How I picked one of the point defects in crystals that contain arsenic for its change in volume per atom

I wanted to find, among 11 point defects in crystals that contain arsenic, one with a change in volume per atom of -2.18 % give or take 0.10 %. Each candidate was calculated in turn with GFN1-xTB in tblite 0.8.0. I collected the distance to the site's neighbours of the candidates from earlier calculations in this table:

\begin{tabular}{lrrr}
\hline
candidate & crystal structure & defect & mean distance to neighbours (Å) \\
\hline
Ga4SbAs2P & R3m & Te-doped, cell of 32 atoms & 2.7428 \\
Al4Ga4SbAs7 & Pm & Zn-doped, cell of 32 atoms & 2.5429 \\
Ga5InAs3P3 & Cm & 11.1\% S & 2.5303 \\
Al2GaAs3 & P3m1 & Hg-doped, cell of 24 atoms & 2.6593 \\
GaAl3As4 & Pm & 8.33\% Ge & 2.6271 \\
GaAlAs2 & Cm & Se-doped, cell of 32 atoms & 2.5452 \\
GaAs & zinc blende & Be-doped, cell of 54 atoms & 2.3561 \\
Al3Ga3SbAs3P2 & P31m & Zn-doped, cell of 36 atoms & 2.5452 \\
AlGa2As3 & P3m1 & 16.7\% Bi & 2.6551 \\
In4As3P & Pmm2 & 8.33\% Te & 2.8565 \\
In5AsP4 & R3m & S-doped, cell of 40 atoms & 2.6101 \\
\hline
\end{tabular}

I chose the next candidate using a trend from earlier results: for point defects in crystals that contain arsenic, a larger distance to the site's neighbours mostly means a larger change in volume per atom.

I began with Ga5InAs3P3 with 11.1% S. Its change in volume per atom comes out at 0.40 %.

With the value too high, the next candidate is Be-doped GaAs, with a smaller distance to the site's neighbours (2.3561 Å). It yields -2.14 %.

This crystal is the one I was searching for.